To find the pressure that brings the lattice parameter c of TaAsF8 (Cmmm) to 6.8102 Å (within 0.0030 Å), I ran a series of PET-OMat-S+D3(BJ) calculations with UPET. Only the following settings are available for the runs: 0, 0.5, 1, 1.5 and 2 GPa.

The first run, at 0 GPa, gives 6.8352 Å. At this point the result is too high. The physics helps here: pressure usually shortens the lattice parameters. So 0.5 GPa is the sensible next step, and it returns 6.8257 Å.

Drawing a straight line through the last two points puts the target near 1.32 GPa. The closest setting I can use is 1.5 GPa, and it gives 6.7943 Å. A linear estimate from the last two runs says about 0.99 GPa. So the next run is at 1 GPa, the nearest available, giving 6.8086 Å. That meets the target within the tolerance, and the search ends here.